Using PBEsol in VASP, we calculate the ionisation energy of 14 films with (11-20) faces that contain oxygen one by one until one reaches 4.179 eV within 0.100 eV. The mean nearest-neighbour distance of each candidate is known from earlier calculations:

| candidate | crystal structure | film | mean nearest-neighbour distance (Å) |
|---|---|---|---|
| MgGeO3(11-20) | R-3 | 7.4 Å | 1.88 |
| ScAlMgO4(11-20) | R3m | 4.9 Å | 1.89 |
| BaMgC2O6(11-20) | R-3m | 7.5 Å | 1.50 |
| ScAlO3(11-20) | R3m | 6.4 Å | 1.87 |
| GaSiO3(11-20) | P-31m | 9.4 Å | 1.77 |
| MgGaInO4(11-20) | R3m | 6.7 Å | 1.95 |
| BeO(11-20) | wurtzite | 8.1 Å | 1.59 |
| KIO3(11-20) | R3m | 12.3 Å | 2.01 |
| Li2NbBiO6(11-20) | R-3 | 5.2 Å | 1.94 |
| SrCaO2(11-20) | P-6m2 | 3.4 Å | 2.23 |
| NbCuO3(11-20) | R-3c | 5.1 Å | 1.86 |
| LiGaO2(11-20) | R-3m | 4.4 Å | 1.90 |
| Ga2InCuO4(11-20) | P-6m2 | 4.5 Å | 1.89 |
| HfTeO(11-20) | P3m1 | 5.3 Å | 2.22 |

The choice is guided by earlier results for films with (11-20) faces that contain oxygen: there, a larger mean nearest-neighbour distance mostly means a lower ionisation energy.

Starting with MgGeO3(11-20), we obtain an ionisation energy of 7.038 eV. The result is above the target, so the next candidate has a larger mean nearest-neighbour distance. SrCaO2(11-20), at 2.23 Å, gives 1.792 eV. A straight line through the last two results meets the target at a mean nearest-neighbour distance of about 2.07 Å, so we calculate KIO3(11-20), the nearest remaining at 2.01 Å, and get 5.970 eV. Too high. We move to a larger mean nearest-neighbour distance and take HfTeO(11-20) (2.22 Å), which gives 5.294 eV. With all four runs done, the search has not reached its target of 4.179 eV. The mean nearest-neighbour distance sought should fall between 2.22 Å and 2.23 Å, as the results and the search rule indicate, but the untried candidates all lie outside that range. The closest value, 5.294 eV, belongs to HfTeO(11-20).